Finding a target band gap among crystals that contain aluminium

Calculations in the unnamed code with revPBE+D3(BJ) give the band gap of one candidate at a time. The search covers 10 crystals that contain aluminium. The target is 3.937 eV, within 0.200 eV. For every candidate, the mean atomic mass is known in advance:

| candidate | structure | mean atomic mass (u) |
|---|---|---|
| AlGa2InSb3As | Pm | 90.18 |
| AlGa2InSb4 | Pm | 96.04 |
| AlInO3 | R-3c | 37.96 |
| LaAlO3 | R-3c | 42.78 |
| AlGa2InSb2As2 | Pm | 84.33 |
| LuAlO3 | R-3c | 49.99 |
| AlBiO3 | R-3c | 56.79 |
| AlGa2InAs4 | Pm | 72.62 |
| ScAlO3 | R-3c | 23.99 |
| AlGa2InSbAs3 | Pm | 78.47 |

Earlier results for crystals that contain aluminium show a trend. Those with a higher mean atomic mass mostly have a smaller band gap. This guides the choice. The search begins with AlGa2InSbAs3. It gives 0.397 eV. Too low. We move to a lower mean atomic mass and pick AlInO3 (37.96 u). The result is 2.146 eV. The value is below the target. Next is ScAlO3, with a lower mean atomic mass of 23.99 u. It gives 4.022 eV. This is within the tolerance. It is the crystal we were looking for.